Using ABINIT at the PBE level, we search for the biaxial strain in the (0001) plane that brings the band gap of GaBO3 (R-3c) to 3.148 eV within 0.050 eV. Within this study, simulations are restricted to -3, -1.5, 0, +1.5 and +3 %.

The first run, at 0 %, gives 3.783 eV.

The value exceeds the target. Since a single run gives no direction, we try +1.5 % next, obtaining 3.499 eV.

Linear estimation from the last two points suggests about +3.4 %, so +3 % is run next, yielding 3.181 eV.

The result agrees with the target of 3.148 eV within the tolerance, and the search is complete.

Below, the runs appear in the order in which they were made.

| strain (%) | band gap (eV) |
|---|---|
| 0 | 3.783 |
| 1.5 | 3.499 |
| 3 | 3.181 |